The question is at which biaxial strain in the (0001) plane the in-plane stress of Ta3NbSeS7 (P3m1) reaches -4.41 GPa, within 0.80 GPa. Calculations with PBE+D3(BJ) in the unnamed code answer it. We can run calculations at the following settings only: -3, -1.5, +1.5 and +3 %.

A first calculation at +3 % yields 6.81 GPa. The last value was too high. It is known that more stretching needs more tensile stress. We therefore try +1.5 %. With this setting the result is 3.55 GPa.

A straight line through the two latest runs suggests about -2.2 %. The run is made at -1.5 %, the closest available setting. It gives -4.00 GPa. The result falls inside the tolerance. The search is complete.